A crystal with an ionisation energy of 4.85 eV, within 0.10 eV, was searched for among 14 films with (010) faces. To this end, the ionisation energy was computed with GPAW, using PBEsol, for one candidate at a time. Prior to these calculations, all structures were relaxed at the r2SCAN level.

Values of the band gap are available from earlier calculations for all candidates and are collected in the following table.

| candidate | crystal structure | film | band gap (eV) |
|---|---|---|---|
| Zn2BeTeS2(010) | Imm2 | 5.9 Å | 1.1 |
| Al2InBi2As(010) | Cm | 8.9 Å | 0.8 |
| AlIn2Sb3(010) | Imm2 | 20.3 Å | 0.6 |
| Ga4Sb3As(010) | Cm | 10.6 Å | 0.5 |
| HfTiO4(010) | P2_12_12 | 5.1 Å | 2.9 |
| AlGa3As3P(010) | Cm | 4.0 Å | 1.8 |
| Al2GaSb2As(010) | Imm2 | 6.4 Å | 0.2 |
| PbSO3(010) | P2_1/m | 5.3 Å | 3.3 |
| Al3Ga2P5(010) | Cm | 7.7 Å | 1.3 |
| Al2GaAsP2(010) | Imm2 | 7.8 Å | 1.2 |
| Al2Ga2AsP3(010) | Cm | 9.8 Å | 0.9 |
| ZnWO4(010) | P2/c | 11.4 Å | 2.8 |
| SiGeO4(010) | Pc | 14.2 Å | 3.2 |
| Cd3SeS2(010) | Imm2 | 6.3 Å | 1.5 |

Among films with (010) faces, a larger band gap has been found in earlier results to go mostly with a higher ionisation energy, and the selection was guided accordingly. The first candidate was PbSO3(010), for which an ionisation energy of 5.86 eV was obtained. Since the value exceeded the target, AlGa3As3P(010), with a smaller band gap of 1.8 eV, was calculated next, yielding 5.38 eV. The result lay above the target. Accordingly, a candidate with a smaller band gap was selected, namely Al2GaAsP2(010) (1.2 eV), which gave 5.38 eV. A crystal with a smaller band gap was required, since the result was too high. For AlIn2Sb3(010), with 0.6 eV, the calculation yielded 4.48 eV. Fitting a straight line to the last two results pointed to a band gap of about 0.8 eV. Next was Al2InBi2As(010), with 0.8 eV, the nearest available. Result: 4.40 eV. The result for Al2InBi2As(010) moved away from the target, contrary to the rule of thumb, which indicates that the band gap is not the only factor. The search was nevertheless continued. As the value was too low, Zn2BeTeS2(010) was taken next because of its larger band gap of 1.1 eV. A value of 4.94 eV was obtained. With 4.94 eV, Zn2BeTeS2(010) satisfies the target of 4.85 eV, and the search was concluded after six runs.